Problem: at which strain along [001] under uniaxial stress does the minimum optical phonon frequency of HfNiSi (half-Heusler) reach 242.90 cm⁻¹, within 0.60 cm⁻¹? We answer this with calculations using PBEsol in GPAW 26.7.0. The allowed settings are 0, +0.75, +1.5 and +2.25 %, and no others.

A first calculation at +1.5 % yields 241.83 cm⁻¹.

That is too low. A single point does not show the trend. A run at +2.25 % gives 238.42 cm⁻¹.

The last step went the wrong way. We therefore try 0 %, on the other side. This gives 247.48 cm⁻¹.

The target is enclosed by the runs at 0 % and +1.5 %. A run at +0.75 %, inside this range, gives 244.84 cm⁻¹.

The results for +0.75 % and +1.5 % lie on either side of 242.90 cm⁻¹. These two settings are neighbours. Neither is within the tolerance. We therefore keep +1.5 %, whose result is 241.83 cm⁻¹. The target would be reached at about +1.23 % on a straight line between them.